# Which of the crystals that contain osmium meets a target maximum zone-centre phonon frequency without LO shift

Among 9 crystals that contain osmium, which one reaches a maximum zone-centre phonon frequency without LO shift of 251 cm⁻¹, within 10 cm⁻¹? Calculations with r2SCAN in the unnamed code go through them one at a time. Here is the mean atomic mass of every candidate, which is known beforehand.

| candidate | mean atomic mass (u) |
|---|---|
| OsMo3 (Pm-3n) | 119.52 |
| OsSi (P2_13) | 109.16 |
| Al2Os (I4/mmm) | 81.40 |
| ZrOs (CsCl type) | 140.73 |
| Ga3Os (P4_2/mnm) | 99.85 |
| OsPb (P2_13) | 198.71 |
| OsO3 (ReO3 type) | 59.56 |
| OsP2 (Pnnm) | 84.06 |
| OsGe (P2_13) | 131.43 |

Among crystals that contain osmium, a higher mean atomic mass has mostly gone with a lower maximum zone-centre phonon frequency without LO shift in earlier results. That is used here to pick candidates. The search opens with Al2Os, and the result is 472 cm⁻¹. That is too high, so a crystal with a higher mean atomic mass is next: OsGe, whose mean atomic mass is 131.43 u. It gives 312 cm⁻¹. A straight line through the last two results puts the target at a mean atomic mass of about 150.50 u. Of the crystals left, ZrOs comes nearest, at 140.73 u, and gives 184 cm⁻¹. The results so far, together with the search rule, narrow the wanted mean atomic mass to between 131.43 u and 140.73 u. Unfortunately, no candidate left to try falls there, so the search ends here. The closest value we saw was 312 cm⁻¹, for OsGe.